Which of 11 crystals that contain lead has a volume per atom of 25.903 Å³, within 0.600 Å³? The volume per atom is computed one candidate at a time with r2SCAN in VASP. The table gives the mean atomic mass, known beforehand for all candidates.

\begin{tabular}{lr}
\hline
candidate & mean atomic mass (u) \\
\hline
Ge11Pb5 (P3m1) & 115 \\
Ge4SnPb (P2\_1) & 103 \\
LaPbBi2 (P4/mmm) & 191 \\
SrHf2PbO6 (P-6m2) & 75 \\
SrHf2PbO6 (P4/mmm) & 75 \\
ScTaPb2O6 (Fm-3m) & 74 \\
MgPb (Pmma) & 116 \\
Sn2Pb2TeSeS2 (Pm) & 115 \\
Cu3Pb (Pmmn) & 99 \\
GePbCO (P3m1) & 77 \\
ZnPb2O3 (C2/m) & 88 \\
\hline
\end{tabular}

The choice uses a trend from earlier results for crystals that contain lead: where the mean atomic mass is higher, the volume per atom is mostly larger too.

SrHf2PbO6 (P4/mmm) goes first and gives a volume per atom of 13.903 Å³. Too low. A higher mean atomic mass should help, so the next candidate is MgPb, with a mean atomic mass of 116 u. It gives 25.557 Å³. That is the one, so no further candidates need to be checked.